The goal is to find the biaxial strain in the (0001) plane at which the volume per atom for SiO2 (P3_221) comes to 12.406 Å³, within 0.050 Å³. I ran PET-MAD-S 1.6 calculations in UPET at several settings. Keep in mind that runs are only possible at -2.4, -1.2, 0, +1.2 and +2.4 %, so the answer has to be one of those settings.

First run: 0 %, giving 12.649 Å³. The value so far is too high. Since stretching a crystal usually gives it more volume, the next setting to try is -1.2 %, which gave 12.389 Å³. That's within the tolerance, so the search is done. Between the calculated settings, interpolation puts exactly 12.406 Å³ at around -1.12 %.